The biaxial strain in the (0001) plane is adjusted until the strain normal to the plane of ZrTiN2 (P-6m2) lies within 0.070 % of −0.280 %. Each run uses LDA as implemented in GPAW 26.7.0. Only the settings -1.5, -0.75, +0.75 and +1.5 % are accessible in the calculations.

A first calculation is made at −1.5 %. It yields 0.738 %. It is known that a crystal that is stretched in a plane usually gets thinner across it. With the current value too high, this fixes the side on which the next setting lies. The run at +0.75 % gave −0.329 %. This result lies within the tolerance, so the search ends here. Interpolation between the calculated points gives about +0.647 % for exactly −0.280 %.